Minimum direct gap of Te (P3_121) as a function of pressure

The runs below seek the pressure at which Te (P3_121) has a minimum direct gap of 0.677 eV, within 0.020 eV. All of them were carried out with TASK in GPAW. Structural relaxation was done in a separate, earlier step with r2SCAN, and the values here were computed on the resulting structures. Runs can be carried out at 0, 0.5, 1, 1.5 and 2 GPa and at no other settings.

The initial run is made at 0 GPa and gives 0.812 eV. The search began at one end of the settings, where the result turned out too high. Only one direction was left open after that, and the following run, at 1 GPa, gave 0.562 eV.

A straight line through the last two runs reaches the target at about 0.54 GPa. The nearest available setting is 0.5 GPa, and the run there gives 0.666 eV. The result falls within the tolerance around the target 0.677 eV, which ended the search after three runs.

For reference, the following table gives each of these runs in the sequence in which they were performed.

| pressure (GPa) | minimum direct gap (eV) |
|---|---|
| 0 | 0.812 |
| 1 | 0.562 |
| 0.5 | 0.666 |